The task is to find which of 12 lead-doped crystals has a substitution energy of 4.971 eV, within 0.200 eV. The substitution energy is calculated for one candidate at a time, with PET-MAD-S 1.6 in UPET.

Earlier calculations give the distance to the site's neighbours of each candidate. The table lists them.

| candidate | crystal structure | defect | mean distance to neighbours (Å) |
|---|---|---|---|
| Ti2Nb2CN3 | I4/mmm | Pb-doped, cell of 32 atoms | 2.29 |
| La4InTe3 | I4/mmm | Pb-doped, cell of 32 atoms | 3.24 |
| CuAuSn2 | P-6m2 | Pb-doped, cell of 32 atoms | 2.95 |
| CaCuP | P6_3/mmc | Pb-doped, cell of 24 atoms | 2.64 |
| ScInCu2 | Heusler | Pb-doped, cell of 32 atoms | 2.82 |
| Ga2In2AsP3 | R3m | Pb-doped, cell of 32 atoms | 2.61 |
| Au5Sn | R32 | Pb-doped, cell of 24 atoms | 3.18 |
| CdPd5As | P4/mmm | Pb-doped, cell of 28 atoms | 2.65 |
| Ti2AlN | P6_3/mmc | Pb-doped, cell of 32 atoms | 2.68 |
| Sc3AlN4 | I4/mmm | Pb-doped, cell of 32 atoms | 2.35 |
| Sc6In2CN | Fm-3m | Pb-doped, cell of 40 atoms | 3.20 |
| AlCu | C2/m | Pb-doped, cell of 30 atoms | 2.86 |

The candidates are lead-doped crystals. For such lead-doped crystals, earlier results link a larger distance to the site's neighbours with a lower substitution energy in most cases. The choice relies on this link. Pb-doped La4InTe3 is calculated first. Its substitution energy is -0.923 eV. The result is too low. Next comes Pb-doped Sc3AlN4, with a smaller distance to the site's neighbours of 2.35 Å. Its value is 4.824 eV. It matches the target of 4.971 eV. The search stops after two runs.